This search seeks the share of Zn replaced by Hg for which ZnTe (P6_422) has a lattice parameter a of 4.3417 Å, with a tolerance of 0.0010 Å. Each run is an HSE06 calculation performed in the unnamed plane-wave code. Calculations are available only at the following settings: 0, 3.7, 8.33 and 16.67 %.

A first calculation is made at 3.7 % and returns 4.3219 Å.

This is below the target, and a single run does not show in which direction to move. A second run is therefore made at 0 %, giving 4.3129 Å.

Drawing a straight line through the two most recent points, one expects the target at roughly 11.8 %. The run at 8.33 %, the nearest available setting, gives 4.3331 Å.

The last step moved in the right direction but not far enough. The next run is therefore made further on, at 16.67 %, and gives 4.3419 Å.

This agrees with the target of 4.3417 Å within the tolerance, and the search ends after four runs.